Setting the density of CsBa2 (P6_3/mmc) by way of the share of Ba replaced by Na

The question is at what share of Ba replaced by Na the density of CsBa2 (P6_3/mmc) equals 3.31 g/cm³, give or take 0.06 g/cm³. Each run is an LDA calculation in VASP 6.6.1. Keep in mind that runs are restricted to 0, 37.5, 62.5, 87.5 and 100 %.

Run one is at 100 % and yields 2.05 g/cm³. We started at the end of the range, and the result came out too low. That leaves settings on one side only. Next is 87.5 %, which gives 2.28 g/cm³. A straight line through the last two runs reaches the target at about 32 %. The nearest available setting is 37.5 %, which gives 2.97 g/cm³. Going by a straight line through the last two results, the target should be near 13 %. At 0 %, the nearest setting, we get 3.34 g/cm³. The search ends at 0 %, where 3.34 g/cm³ is close enough to 3.31 g/cm³.